# Mean nearest-neighbour distance of SnO (P4/nmm) as a function of biaxial strain in the (001) plane

This part of the data set records a search for the biaxial strain in the (001) plane that brings the mean nearest-neighbour distance of SnO (P4/nmm) to 2.2764 Å, to within 0.0020 Å, using calculations with rev-vdW-DF2 in VASP. Runs can be carried out at -1.5, 0, +1.5 and +3 % and at no other settings.

At 0 %, the starting point, the calculation yields 2.2456 Å. The result up to here was too low. Given that stretching a crystal usually moves its atoms apart, the appropriate next setting was +1.5 %, and it gave 2.2603 Å. A straight line through the last two runs reaches the target at about +3.1 %. The nearest available setting is +3 %, and the run there gives 2.2750 Å. With this the search was complete, since the result is within the tolerance.

For reference, the following table gives each of these runs in the sequence in which they were performed.

```
strain (%)	mean nearest-neighbour distance (Å)
0	2.2456
1.5	2.2603
3	2.2750
```